**Picking one of the point defects in crystals that contain selenium by its change in volume per atom**

The task is to pick out, from 12 point defects in crystals that contain selenium, a crystal whose change in volume per atom is 1.6 % within 0.2 %. Each candidate is calculated in turn with SevenNet-l3i5+D3(BJ), using SevenNet 0.13.0.

Here is the distance to the site's neighbours of each candidate, as known from earlier calculations:

\begin{tabular}{lrrr}
\hline
candidate & crystal structure & defect & mean distance to neighbours (Å) \\
\hline
Bi2SeO2 & I4/mmm & Te-doped, cell of 25 atoms & 3.560 \\
Sn4Se5S3 & Pm & Bi-doped, cell of 24 atoms & 2.861 \\
WMoSe4 & P-6m2 & P-doped, cell of 24 atoms & 2.422 \\
SbSeI & Pnma & 25\% Pb & 3.070 \\
Hf2Se3S & P-3m1 & As-doped, cell of 36 atoms & 2.697 \\
Zn2SeS & P-4m2 & Cl-doped, +3\% biaxial strain in the (001) plane, cell of 32 atoms & 2.587 \\
ZrSn3Se8 & P-3m1 & 4.17\% I & 3.057 \\
FeSe2 & Pnnm & Sb-doped, cell of 24 atoms & 2.514 \\
GaIn3TeSe3 & P3m1 & 16.7\% Si & 2.523 \\
W2Mo2Se7S & Pm & As-doped, cell of 24 atoms & 2.542 \\
Ga2In2TeSe3 & P3m1 & 16.7\% P & 2.538 \\
Sn4Se3S5 & Pm & I-doped, cell of 24 atoms & 3.044 \\
\hline
\end{tabular}

What helps here is that, for point defects in crystals that contain selenium, earlier results show a larger distance to the site's neighbours mostly going with a larger change in volume per atom. I picked candidates on that basis.

The first calculation, for GaIn3TeSe3 with 16.7% Si, gave -3.9 %.

Since the result is below the target, I moved to a larger distance to the site's neighbours and took Te-doped Bi2SeO2 (3.560 Å), which gave 1.5 %.

That matches the target of 1.6 % within the tolerance, so this is the crystal I was looking for. It took two runs to find it.